For 14 films with (110) faces that contain silicon, the work function is not yet known. The crystal that reaches 4.75 eV, within 0.03 eV, is located by calculating the candidates successively with PBEsol in the unnamed code. Listed below is the mean nearest-neighbour distance of each candidate, as found in earlier calculations.

| candidate | crystal structure | film | mean nearest-neighbour distance (Å) |
|---|---|---|---|
| Al6Ni5Ru5Si4(110) | – | 10 Å, Si at the surface | 2.4641 |
| NbNiSi(110) | half-Heusler | 9.9 Å | 2.3735 |
| TiWSi2Ge2(110) | F222 | 6.2 Å | 2.4985 |
| MnFePdSi(110) | F-43m | 8.2 Å | 2.4271 |
| HfTiSi4(110) | F222 | 8.4 Å | 2.5295 |
| Mn2FeCoPd2Si2(110) | – | 8 Å, Co at the surface | 2.4276 |
| Co3Ru2Si5(110) | P4/mmm | 4.1 Å | 2.3577 |
| MoSi2(110) | I4/mmm | 6.8 Å | 2.5507 |
| HfTiSi2Ge2(110) | F222 | 4.3 Å | 2.5658 |
| NiSi2(110) | fluorite | 15.2 Å | 2.2983 |
| Ti3Mn3Rh3SiGe2(110) | – | 13 Å, Si at the surface | 2.5146 |
| WMoSi4(110) | Imma | 7.8 Å | 2.4625 |
| TiTaAlSi3(110) | – | 8 Å, Al at the surface | 2.5267 |
| ScVSi4(110) | F222 | 8.3 Å | 2.4698 |

For films with (110) faces that contain silicon, previous results indicate that the work function is mostly smaller where the mean nearest-neighbour distance is larger. The choice of the next candidate is based on this trend.

1. The search begins with HfTiSi2Ge2(110). Its work function is calculated to be 4.14 eV.
2. Since the value is too low, Mn2FeCoPd2Si2(110) is calculated next, its mean nearest-neighbour distance (2.4276 Å) being smaller. The result is 4.77 eV.

This crystal is the one sought, and the search concludes after two runs.